We want the band gap of MgHg2Te3 (I-4m2) to come to 1.6 eV, give or take 0.1 eV, by changing the share of Hg replaced by Cd. Each run is a calculation with HSE06@PBE in GPAW. The crystal structures used here had been relaxed beforehand with r2SCAN. Only the following settings are available for runs: 0, 25, 50, 75 and 100 %.

At 50 %, the starting point, the result is 1.3 eV. Too low, but a single point says nothing about the slope. We therefore run at 0 %, which gives 0.8 eV. A straight line through the last two runs reaches the target at about 80 %. The nearest available setting is 75 %, which gives 1.6 eV. The result at 75 %, 1.6 eV, is close enough to 1.6 eV, and we stop after three runs.